Calculations with PBE in VASP are used to find the biaxial strain in the (0001) plane at which the Fermi velocity of EuMnO2 (R-3m) matches 1.34 ×10⁵ m/s, with a tolerance of 0.01 ×10⁵ m/s. Runs were possible at -1, 0, +1 and +2 % only, and the discussion below is confined to these settings.

The search begins at +2 %, where the result is 1.20 ×10⁵ m/s. An extreme setting was chosen for the first run, and the result falls short of the target. Consequently the search is confined to one side of the range. The next run, at +1 %, returns 1.27 ×10⁵ m/s.

The straight line defined by the last two results crosses the target at roughly 0.0 %. The run at 0 %, the nearest setting, gives 1.34 ×10⁵ m/s. This is sufficiently close to the target value of 1.34 ×10⁵ m/s, and the search ends here.